# Setting the band gap of InAlSb2 (P-4m2) by way of the biaxial strain in the (110) plane

The aim is to find the biaxial strain in the (110) plane at which InAlSb2 (P-4m2) has a band gap of 1.66 eV, to within 0.01 eV. The runs use B3LYP in PySCF 2.15.1. The structures come from an earlier relaxation with PBEsol. Keep in mind that runs are restricted to -1, 0, +1 and +2 %.

Run one is at 0 % and yields 1.64 eV. The value is below the target. To see which way the setting acts, we try -1 % and get 1.67 eV.

That matches 1.66 eV within the tolerance, so no more runs are needed. If exactly 1.66 eV is wanted, interpolation between runs points to about -0.67 %.